For CsRbSiI5Br (Imm2), the biaxial strain in the (001) plane was sought at which the volume per atom equalled 41.96 Å³ to within 0.04 Å³. The runs used r2SCAN in GPAW 26.7.0. Calculations could be carried out only at 0, +0.8, +1.6 and +2.4 %.

Starting at 0 %, the calculated value was 41.11 Å³. At this point the result was too low. It is known that stretching a crystal usually gives it more volume. The search therefore moved to +0.8 %, which gave 41.41 Å³.

A straight line through the last two runs reached the target at about +2.27 %. The nearest setting available was +2.4 %, which gave 41.97 Å³. The result lay close enough to the target of 41.96 Å³, so the search stopped here.